Here we have 9 crystals with the cubic perovskite structure, and we want the one whose minimum direct gap is 1.409 eV, within 0.080 eV. We'll compute minimum direct gap candidate by candidate with PW91 in GPAW 26.7.0. For the structures, we started from ones relaxed with PBE.

Here's the mean atomic mass of each candidate, which we already know:

\begin{tabular}{lr}
\hline
candidate & mean atomic mass (u) \\
\hline
CsHgF3 & 78.10 \\
BaZrO3 & 55.31 \\
CsPbF3 & 79.42 \\
CsPbI3 & 144.16 \\
LaAlO3 & 42.78 \\
CsSnF3 & 61.72 \\
YAlO3 & 32.78 \\
CaZrO3 & 35.86 \\
CsCdF3 & 60.46 \\
\hline
\end{tabular}

For crystals with the cubic perovskite structure, a higher mean atomic mass has mostly gone with a smaller minimum direct gap in earlier results, so that's a useful guide here. We begin with YAlO3 and get a minimum direct gap of 3.463 eV. Since the result is above the target, we pick CsPbF3 with its higher mean atomic mass of 79.42 u. That gives 2.922 eV. Too high. Next is CsPbI3, whose mean atomic mass is higher at 144.16 u, and it gives 1.431 eV. That's within the tolerance of the target, so we have found our crystal.